The 12 crystals that contain potassium are searched for a band gap of 3.528 eV, within 0.200 eV, by calculating one candidate at a time with revPBE in GPAW 26.7.0. Before these calculations, each structure was relaxed with PBEsol.

The mean atomic mass of each candidate is already known:

\begin{tabular}{lr}
\hline
candidate & mean atomic mass (u) \\
\hline
KLaSn2Te6 (P4/mmm) & 118.1 \\
KLaSn2S6 (P4/mmm) & 60.8 \\
KLiTa2Se6 (R3) & 88.2 \\
K3VO4 (I-42m) & 29.0 \\
KLiTa2O6 (R3) & 50.4 \\
K2MgHfO4 (C2/m) & 43.1 \\
K3TaNb2O9 (Cmmm) & 41.9 \\
KZnAs (P6\_3/mmc) & 59.8 \\
KScTi2O6 (Pmm2) & 27.6 \\
KH (rock salt) & 20.1 \\
KCaNbSnO6 (F-43m) & 38.7 \\
KCaZrNbO6 (F-43m) & 35.9 \\
\hline
\end{tabular}

The choice is guided by earlier results for crystals that contain potassium: where the mean atomic mass is higher, the band gap is mostly smaller.

The first candidate is KZnAs, with a band gap of 0.551 eV. Too low. Next is KH, whose mean atomic mass is lower at 20.1 u, giving 3.659 eV. The value falls inside the tolerance, so the search stops with this crystal.